The target was a volume per atom of 11.97 Å³ for WMo3N2 (Imm2), with a tolerance of 0.03 Å³, and the setting to find was the biaxial strain in the (100) plane. All runs used PET-OMat-S in UPET 0.3.1. Runs were possible at -1.6, -0.8, 0, +0.8 and +1.6 % and at no other settings.

Starting at -0.8 %, I got 12.10 Å³.

The result so far was too high, and stretching a crystal usually gives it more volume. That pointed to -1.6 % as the next setting, which gave 11.96 Å³. The result was within the tolerance, which ended the search after two runs.